# Screening films that contain oxygen for a target ionisation energy

The search covers 10 films that contain oxygen. The target is an ionisation energy of 5.7 eV with a tolerance of 0.1 eV, and each candidate is calculated singly with HISS in the unnamed plane-wave code. Before these calculations, all structures had been relaxed with HSE06.

For each candidate, earlier calculations provide the band gap. They are summarised below.

```
candidate       crystal structure    film  band gap (eV)
CaMoO4(101)                I4_1/a  14.2 Å           5.95
Sr2TiO4(100)               I4/mmm   9.7 Å           4.02
ZrO2(110)                  P2_1/c   7.3 Å           6.19
Ba3MoO6(010)                 C2/m   6.0 Å           4.14
ZnSiO3(11-20)                 R-3   4.8 Å           5.57
Li2O(311)            antifluorite  13.8 Å           4.58
Ba2CuP2O8(001)               C2/m  13.2 Å           4.72
TeO2(100)              P2_12_12_1   4.3 Å           5.49
SrCa4O5(010)                 C2/m   5.1 Å           3.07
Mg2V2O7(110)                 C2/m   5.0 Å           5.32
```

Earlier work on films that contain oxygen links the band gap to the ionisation energy. Where the band gap is larger, the ionisation energy is mostly higher as well. This guides the selection.

1. The search starts with Mg2V2O7(110), which gives 9.3 eV.
2. Too high a value calls for a smaller band gap. The candidate SrCa4O5(010), with 3.07 eV, is calculated next and gives 4.4 eV.
3. A linear estimate based on the two most recent results suggests a band gap of about 3.67 eV. The nearest remaining crystal is Sr2TiO4(100), whose band gap is 4.02 eV. It gives 5.3 eV.
4. A linear estimate from the last two results places the target near a band gap of 4.44 eV. The closest remaining candidate is Li2O(311), at 4.58 eV. Its result is 5.7 eV.

This crystal is therefore the one sought, and the search ends.